The question is at which pressure the volume per atom of FeNi (CsCl type) reaches 11.872 Å³, within 0.020 Å³, and revPBE calculations in VASP 6.6.1 are used to find it. Only 0, 2.5, 5 and 7.5 GPa are available as settings for the runs.

The first run, at 7.5 GPa, gives 11.373 Å³. At this point the result is too low. We know that pressure lowers the volume per atom, so the search moves to 5 GPa, and that run gives 11.524 Å³. Drawing a straight line through the two most recent points puts the target near −0.8 GPa, so the next run is at 0 GPa, the closest setting available, and it yields 11.862 Å³. That is within the tolerance of the target, so the search stops here.

All of the runs mentioned so far are collected below, in the order in which they were made.

```
pressure (GPa)	volume per atom (Å³)
7.5	11.373
5	11.524
0	11.862
```